The task is to find a crystal with a minimum direct gap of 0.803 eV, within 0.200 eV, among 14 crystals of three elements. Calculations run one by one with r2SCAN+rVV10 in VASP. The input structures had been relaxed with r2SCAN first.

Each candidate's mean atomic mass is known in advance:

```
candidate	structure	mean atomic mass (u)
Cd2TeSe	Pmn2_1	108
Sc5Al3N8	R-3m	26
SnCN2	R-3m	40
ZrSiO4	R-3m	31
CaMgO2	Pmmn	24
Bi2SeO2	I4/mmm	106
Al3Ga5N8	P3m1	34
LaTaO4	P2/c	64
ZrGeO4	Cmmm	38
NbAlO4	C2/m	31
AlPO4	P6_422	20
CsGeI3	Pnma	117
CaAg2O2	I4_1/amd	58
HfGeTe4	Cmc2_1	127
```

Known trend for crystals of three elements: as mean atomic mass rises, minimum direct gap mostly falls. The choice of candidates follows this. Candidate 1 is AlPO4. The calculated minimum direct gap is 6.141 eV. Too high. So the next pick has a higher mean atomic mass. HfGeTe4, with 127 u, gives 0.684 eV. The target was 0.803 eV. This crystal meets it. No further candidates are needed.